For Ge4Te2SeS (single layer), the band gap should come to 0.41 eV, within 0.01 eV. Calculations with LDA in GPAW determine the biaxial strain in its plane needed. Calculations are available only at the following settings: 0, +1, +2 and +3 %.

The search begins at 0 %, with a result of 0.37 eV. The opening run took the outermost setting and fell short of the target. This leaves a single direction open. Moving to +2 % gives 0.48 eV. Drawing a straight line through the last two results puts the target near +0.7 %. At the nearest setting, +1 %, the result is 0.41 eV. With this value inside the tolerance, no further runs are needed.

The table below lists every run described above, in the order in which it was made.

| strain (%) | band gap (eV) |
|---|---|
| 0 | 0.37 |
| 2 | 0.48 |
| 1 | 0.41 |